Which of 11 crystals with the cubic perovskite structure has a transverse speed of sound of 5.25 km/s, within 0.10 km/s? We calculate the transverse speed of sound with PBEsol in GPAW 26.7.0, one candidate at a time. Earlier calculations supply the mean nearest-neighbour distances listed here for all candidates.

| candidate | mean nearest-neighbour distance (Å) |
|---|---|
| KPbF3 | 2.577 |
| RbCdBr3 | 2.951 |
| SrTiO3 | 2.111 |
| KTaSe3 | 2.734 |
| GeSnO3 | 2.165 |
| KNiF3 | 2.167 |
| CsMnF3 | 2.336 |
| CsCaF3 | 2.434 |
| MgTiO3 | 2.062 |
| CsSrI3 | 3.433 |
| YAlO3 | 1.994 |

Earlier results for crystals with the cubic perovskite structure show a trend: as the mean nearest-neighbour distance grows, the transverse speed of sound mostly falls. This trend steers the choice of the next candidate.

The candidate CsCaF3 goes first and gives 2.64 km/s.

That is too low, so the next candidate has a smaller mean nearest-neighbour distance: MgTiO3, at 2.062 Å. It gives 5.03 km/s.

The last two results, joined by a straight line, call for a mean nearest-neighbour distance near 2.028 Å. Among the candidates left, YAlO3 at 1.994 Å comes nearest and gives 5.19 km/s.

That is within the tolerance, so this crystal is the one sought. The search stops here.